This section locates the strain along [100] under uniaxial stress at which the calculated minimum direct gap of Ga2SeS (Cm) equals 2.71 eV, within 0.01 eV. All runs use HSE06+D3 in VASP. Only the settings -3, -2, -1 and 0 % are admissible for the calculations.

The first run, at -1 %, gives 2.67 eV. With the result below the target and only one point available, a run at -3 % tests the direction. It returns 2.61 eV. From a straight line through the last two runs, the target lies near +0.3 %. Running at the nearest setting, 0 %, yields 2.71 eV. This lies within the tolerance, and the search ends after three runs.

The runs, in the order carried out, are collected in the following table.

```
strain (%)  minimum direct gap (eV)
-1                             2.67
-3                             2.61
0                              2.71
```